The aim here is to identify, among 12 crystals of space group Immm, a crystal whose transverse speed of sound equals 1.0 km/s within 0.1 km/s. Candidates are calculated one after another with MACE-MPA-0 in MACE.

Known values of the mean atomic mass for all candidates are collected in the table below.

```
candidate   mean atomic mass (u)
Ca2Mg2CdO5                 32.12
Mg3Ag                      45.20
ZrIn2N3                    60.48
CoRu2Si6                   47.73
AgAuBi2                   180.70
Ni2Au                     104.79
Ca2MgS3                    33.44
HfSi2GeO8                  36.27
Ta2Nb3C5                   70.07
TiTaSi2                    71.25
CaS2                       34.73
BaSrCu6O8                  45.89
```

Among crystals of space group Immm, a higher mean atomic mass has in earlier results mostly gone together with a lower transverse speed of sound. The search draws on this tendency.

The search begins with Ca2MgS3, whose transverse speed of sound is calculated to be 3.9 km/s. The result lies above the target. A candidate with a higher mean atomic mass is therefore selected, namely AgAuBi2, at 180.70 u, and its calculation yields 1.0 km/s. Accordingly, this is the crystal that was looked for, and no further candidates need be examined.